We search for the share of C replaced by Ge that brings the lattice parameter a of C (diamond) to 4.300 Å, with a tolerance of 0.100 Å. Each run uses PBE in the unnamed code. Only the settings 0, 37.5, 50, 87.5 and 100 % are available for runs.

Starting at 87.5 % gives 5.479 Å. Too high, but a single point does not tell the direction. The second run, at 37.5 %, gives 4.361 Å. The result lies within the tolerance, and the target of 4.300 Å is met after two runs.